ZnW6SiSe6 (P-6): the pressure required for a prescribed density

Calculations at the PBE level in VASP were used to locate the pressure at which ZnW6SiSe6 (P-6) attains a density of 11.262 g/cm³, to within 0.080 g/cm³. Runs can be carried out only at 0, 3, 6 and 9 GPa, with no intermediate settings.

We began at 0 GPa, which yields 10.112 g/cm³. So far the value is too low. It is known that pressure raises the density, and the search therefore continues with 3 GPa, for which we obtain 10.786 g/cm³. A straight line through the last two runs reaches the target at about 5.1 GPa. The nearest available setting is 6 GPa, which gives 11.265 g/cm³. This agrees with the target of 11.262 g/cm³ within the tolerance, and the search therefore ends here.